Aim: find the biaxial strain in the (0001) plane at which Cs2TiGe3O9 (P6_3/m) has an in-plane stress of −1.90 GPa, within 0.20 GPa. Calculations with PET-MAD-S 1.6 in UPET 0.3.1. Settings that can be run are limited to -1.5, -0.75, +0.75 and +1.5 %.

First run at +1.5 %: 1.75 GPa. So far the value is too high. The next run uses −0.75 %, chosen because more stretching needs more tensile stress. It gives −0.94 GPa. From a linear estimate through the last two points, the target lies at about −1.55 %. The nearest setting available is −1.5 %, which gives −1.92 GPa. The target was −1.90 GPa, and this result is within tolerance. Done.

The table gives every run in order of execution.

| strain (%) | in-plane stress (GPa) |
|---|---|
| 1.5 | 1.75 |
| −0.75 | −0.94 |
| −1.5 | −1.92 |